## Determination of the share of Br replaced by H that yields a target volume per atom in KBr (rock salt)

The target is a volume per atom of 25.12 Å³ for KBr (rock salt), within 1.00 Å³. The corresponding share of Br replaced by H is located by a sequence of PET-OMAD-S calculations in UPET. Within the present scheme, calculations are possible exclusively at 0, 25, 50, 75 and 100 %.

The initial run is made at 50 % and yields 31.14 Å³. As the result is too high and its dependence on the setting is not yet known, a second run follows at 75 %, which yields 28.11 Å³. The straight line through the two most recent results meets the target at roughly 100 %. At 100 %, the nearest setting that can be used, the calculation gives 22.03 Å³. No available setting meets the tolerance. The neighbouring settings 75 % and 100 % bracket the target of 25.12 Å³, and of these 75 % comes closest, with 28.11 Å³. Interpolating linearly between them gives an estimate of about 87 %.